# Which of the crystals that contain tellurium has the wanted minimum direct gap

Find which of 9 crystals that contain tellurium has a minimum direct gap within 0.040 eV of 1.135 eV. Each candidate is calculated in turn, using WC in Quantum ESPRESSO. The crystal structures had previously been relaxed with r2SCAN.

The table gives the known mean atomic mass of each candidate.

\begin{tabular}{lr}
\hline
candidate & mean atomic mass (u) \\
\hline
Pb8TeSe7 (C2/m) & 146.1 \\
Pb5Te4Se (I4/mmm) & 162.5 \\
SnPb4TeS4 (R3m) & 120.3 \\
Pb3Te2Se (P-3m1) & 159.3 \\
BaTiTe3 (P3m1) & 113.6 \\
GeBi2Te2S2 (Cm) & 115.7 \\
Sb2TeSeS (Cc) & 96.4 \\
ZnTe (P6\_3mc) & 96.5 \\
Mg2Cd2Te3Se (Cm) & 91.9 \\
\hline
\end{tabular}

We are guided by earlier results for crystals that contain tellurium: where the mean atomic mass is higher, the minimum direct gap is mostly smaller.

We begin with SnPb4TeS4, which gives 0.225 eV. Below target, so the next candidate has a lower mean atomic mass. This is Sb2TeSeS, at 96.4 u, giving 0.973 eV. The value is too low. Moving to a lower mean atomic mass, Mg2Cd2Te3Se (91.9 u) gives 1.128 eV. We have found the crystal matching 1.135 eV, after three runs.